There are 14 crystals that contain silicon to choose from. We want a band gap of 5.929 eV, with a tolerance of 0.200 eV. VASP computes one candidate at a time with r2SCANh. A separate relaxation with PBE gave the crystal structures.

For every candidate, the mean atomic mass is already known. It is listed below.

```
candidate   structure  mean atomic mass (u)
SiO2         P4_2/mnm                 20.03
Sc2HfSiO7          Cm                 37.13
W2MoSi6          C222                 70.24
Si2SnO6            C2                 30.10
SiGeO4        P-42_1m                 27.45
SnSiO4           Cmmm                 35.13
Si7Sn           P-43m                 39.41
Si3GeO8            P3                 23.74
Sc2TiSiO7          Cm                 25.26
SnSiO4        P-42_1m                 35.13
SiO2           P6_322                 20.03
Si6GeSn         P-42m                 44.98
Si14GeSn         Amm2                 36.53
Si4GeSnO12         C2                 27.54
```

Earlier results for crystals that contain silicon show a pattern. Those with a higher mean atomic mass mostly have a smaller band gap. This guides the choice.

The search begins with Sc2TiSiO7. It gives 5.419 eV. This is too low. So a crystal with a lower mean atomic mass comes next. That is Si3GeO8, with a mean atomic mass of 23.74 u. It gives 5.998 eV. That is the crystal we wanted. The search took two runs.